Which of 11 crystals that contain titanium has a formation energy of −0.18 eV/atom, within 0.03 eV/atom? To answer this, I calculated the formation energy of one candidate after another with PET-OMat-S in UPET.

Each candidate's mean nearest-neighbour distance was already available from earlier calculations. I list them here.

| candidate | structure | mean nearest-neighbour distance (Å) |
|---|---|---|
| Ti3NbCu2 | P4/mmm | 2.71 |
| Ti2CuMo | P4/mmm | 2.70 |
| TiZn | CsCl type | 2.72 |
| TiSnSe4 | Cmmm | 2.58 |
| TiNiCuW | P4mm | 2.55 |
| TiAlInCu | P4mm | 2.69 |
| TiVMoC2 | R3m | 2.09 |
| HfTi2CN2 | Imm2 | 2.15 |
| TiVC2 | R-3m | 2.11 |
| Zr3Ti4NbSi8 | Pmm2 | 2.64 |
| TiNbSi2 | Pmmm | 2.60 |

To choose among the candidates, I relied on earlier results for crystals that contain titanium: in these, the formation energy is mostly higher where the mean nearest-neighbour distance is larger.

Starting with HfTi2CN2, I obtain −1.51 eV/atom. Because this is too low, I picked TiZn next, with a larger mean nearest-neighbour distance (2.72 Å). The calculation yields −0.20 eV/atom. That is within the tolerance of the target, and I stopped the search at this crystal.